## Picking out one of the crystals that contain hafnium with a given band gap

Among 14 crystals that contain hafnium, which one has a band gap of 4.567 eV, within 0.200 eV? We calculate the band gap one candidate at a time with MS2 in GPAW.

From earlier calculations we already know the formation energy of each candidate, which is listed here:

| candidate | structure | formation energy (eV/atom) |
|---|---|---|
| BaSrHf2O6 | Fm-3m | -3.3811 |
| HfPbN2 | P4/nmm | -0.6791 |
| HfO2 | fluorite | -3.4678 |
| HfRhAs | half-Heusler | -0.9519 |
| HfTeF2 | P4/mmm | -2.3460 |
| HfO2 | P4_2/nmc | -3.4872 |
| HfMo | CsCl type | 0.0447 |
| HfPbO3 | cubic perovskite | -2.4792 |
| HfMnIrGe | F-43m | -0.5379 |
| HfGaAu | half-Heusler | -0.5357 |
| BaHfN2 | P4/nmm | -1.3613 |
| HfO2 | I4_1/amd | -3.4933 |
| CaHfN2 | P4/nmm | -1.4023 |
| HfRu | CsCl type | -0.8248 |

What guides the choice is a trend in earlier results for crystals that contain hafnium: where the formation energy is higher, the band gap is mostly smaller.

The first calculation is for HfMnIrGe, and the result is 0.377 eV. Since that is too low, HfO2 (I4_1/amd), with a lower formation energy of -3.4933 eV/atom, is next. Result: 4.652 eV. So the search stops here, since this crystal is the one we were after, found after two runs.